### Finding the biaxial strain in the (11-20) plane that gives Al2AsP (R3m) a chosen band gap

The question now is at which biaxial strain in the (11-20) plane the band gap of Al2AsP (R3m) reaches 1.127 eV, to within 0.030 eV. I answer it with PBEsol calculations in VASP 6.6.1. For this question I work with the settings -3.6, -2.4, -1.2 and 0 % only, because those are the ones at which a run can be done.

The first run, at 0 %, gives 1.250 eV.

My first run used a setting at one end of the range, and the value came out too high. That leaves settings on one side only, so I try -1.2 % next, which gives 1.114 eV. This is near enough to 1.127 eV, and the search is finished.